Computational screening of crystals with the rock-salt structure by density

Which of 11 crystals with the rock-salt structure has a density of 8.9 g/cm³, within 0.4 g/cm³? We calculate density for one candidate at a time, at the PBE level with VASP.

Below, the candidates are listed with their known mean atomic mass.

```
candidate  mean atomic mass (u)
NdNb                      118.6
TaBi                      195.0
MgF                        21.7
TaAs                      127.9
TaSb                      151.4
RbSr                       86.5
NdHf                      161.4
MgGe                       48.5
AgI                       117.4
PtSe                      137.0
LaP                        84.9
```

Within crystals with the rock-salt structure, previous results link a higher mean atomic mass mostly to a higher density. The next candidate is chosen with this in mind.

Starting with RbSr yields 1.8 g/cm³. Since the value is too low, NdHf is tried next, having a higher mean atomic mass of 161.4 u. It yields 8.8 g/cm³. With this, the crystal sought is found after two runs.